Finding the share of Sn replaced by Ge that gives Sn2SeS3 (R-3m) the wanted volume per atom

This page tracks a search: what share of Sn replaced by Ge brings the volume per atom of Sn2SeS3 (R-3m) to 20.25 Å³, to within 0.20 Å³? The calculations use LDA in VASP. Only 0, 25, 50, 75 and 100 % are available as settings for the runs.

The first run, at 0 %, gives 23.23 Å³.

We begin at the edge of the range and get a value that is too high. This leaves one direction open, so we continue with 50 % and obtain 21.36 Å³.

The linear estimate from the last two runs points to about 80 %, so we run the nearest setting, 75 %, and get 20.33 Å³.

That is close enough to the target of 20.25 Å³, and the search ends.

Here are all of these runs in one table, in the order we ran them.

```
share replaced (%)	volume per atom (Å³)
0	23.23
50	21.36
75	20.33
```